This page tracks a search through 12 crystals of space group P4/nmm for a c-axis product of resistivity and mean free path of 62.80 ×10⁻¹⁶ Ω m² within 2.00 ×10⁻¹⁶ Ω m², with each candidate calculated separately in the unnamed code at the r2SCAN level.

The table below collects the volume per atom for every candidate, taken from earlier calculations.

| candidate | volume per atom (Å³) |
|---|---|
| MoSiGe | 14.206 |
| TaWGe | 16.358 |
| TaSiSb | 18.193 |
| GaAu | 17.567 |
| HfTiGe | 18.271 |
| BaMgGa | 30.648 |
| AlCu2 | 13.276 |
| TaSiGe | 15.306 |
| Cu2Ag | 14.024 |
| NaCdSi | 22.983 |
| ZrGeSb | 21.189 |
| AgMo | 16.701 |

Earlier results for crystals of space group P4/nmm show that those with a larger volume per atom mostly have a larger c-axis product of resistivity and mean free path, and this guides which candidate to try next.

Starting with TaWGe, the c-axis product of resistivity and mean free path is 21.86 ×10⁻¹⁶ Ω m².

Below target. A candidate with a larger volume per atom is taken: HfTiGe, volume per atom = 18.271 Å³, giving 38.84 ×10⁻¹⁶ Ω m².

A linear estimate based on the last two results points to a volume per atom of about 20.970 Å³. Among the candidates still open, ZrGeSb (21.189 Å³) is nearest, giving 62.26 ×10⁻¹⁶ Ω m².

This crystal therefore fulfils the search, which ends after three runs.